We want to find the thickness of a film with (10-10) faces at which the band gap of CdTe (wurtzite) comes to 1.24 eV, to within 0.04 eV, using PBE calculations in GPAW. Before these calculations, the structures had already been relaxed with PBEsol. The calculations can be done at 4, 7.9, 11.9 and 15.9 Å and at no other settings.

At 11.9 Å, the starting point, the result is 1.35 eV. Too high, and with one run we do not know in which direction to change the setting. The second run, at 4 Å, gives 1.98 eV. The value moved the wrong way, so the next setting is 15.9 Å, on the other side, with a result of 1.23 eV. That result falls inside the tolerance, and the search ends after three runs.